## Identifying a crystal with a given formation energy among crystals that contain lead

The target is a formation energy of -1.9412 eV/atom ± 0.1000 eV/atom. Among 13 crystals that contain lead, candidates are calculated one by one using r2SCAN (unnamed code). From earlier calculations, the candidates have the following mean nearest-neighbour distances:

```
candidate            mean nearest-neighbour distance (Å)
SrHf2PbO6 (P4mm)                                  2.1611
ZnSiPb (P6_3/mmc)                                 2.9184
Tl2CuPb2O6 (I4/mmm)                               2.0909
SiPb (NiAs type)                                  2.9370
SnPbTeS (R3m)                                     2.9820
ScPb2SbO6 (Amm2)                                  2.0770
La2Al3Pb (Pmm2)                                   2.8395
Zn2PbSe2S (P-3m1)                                 2.7055
Al2PbO4 (Ama2)                                    1.8302
Ga8Pb3 (Immm)                                     2.7204
Ba2ZrPbO6 (Fm-3m)                                 2.2742
VPb2O4 (I4/mmm)                                   2.1217
BaZrHfPbO6 (Pmmm)                                 2.2527
```

Candidates are ordered using a trend found earlier for crystals that contain lead, in which a larger mean nearest-neighbour distance mostly goes with a higher formation energy. Starting with Al2PbO4, the formation energy is -2.7179 eV/atom. The value falls short of the target. Tl2CuPb2O6, whose mean nearest-neighbour distance is larger at 2.0909 Å, is calculated next. It gives -0.8522 eV/atom. Since the result is too high, the next candidate has a smaller mean nearest-neighbour distance. ScPb2SbO6, with 2.0770 Å, gives -1.9906 eV/atom. With this result, the crystal matching the target of -1.9412 eV/atom is found.